## GaInN2 (R-3m): maximum zone-centre phonon frequency without LO shift against pressure

This search varies the pressure for GaInN2 (R-3m). The target is a maximum zone-centre phonon frequency without LO shift of 628.61 cm⁻¹, give or take 3.00 cm⁻¹. The calculations use PBEsol in the unnamed code. We can run at 0, 4, 8 and 16 GPa. No other settings are possible.

First run: at 0 GPa, the value is 563.22 cm⁻¹. The first run at an extreme setting gave a value that was too low. This leaves settings on one side only. We therefore try 4 GPa. The result is 580.72 cm⁻¹. Drawing a straight line through the last two results gives about 14.9 GPa. The nearest setting we can use is 16 GPa. There the value is 626.74 cm⁻¹. The result lies within the tolerance. No further runs are needed.